# Finding the biaxial strain in the (0001) plane that gives Si3C (R3m) the wanted in-plane stress

We want to know at what biaxial strain in the (0001) plane the in-plane stress of Si3C (R3m) comes to 3.741 GPa, give or take 0.300 GPa. To find out, we run PBE in GPAW 26.7.0. You can pick from -2.4, -1.2, +1.2 and +2.4 %, and no other settings are possible for the runs.

The first setting is -2.4 %, which gives -1.729 GPa. It helps to remember that more stretching needs more tensile stress. Our value is too low, so -1.2 % is the next setting on the right side, and it gives -0.875 GPa.

Since the last step went the right way without reaching the target, we try +1.2 %, further on, which gives 1.737 GPa. A linear estimate from the last two runs points to about +3.0 %. We take +2.4 %, the closest available setting, and get 3.807 GPa. This value is close enough to the target, and we stop after four runs.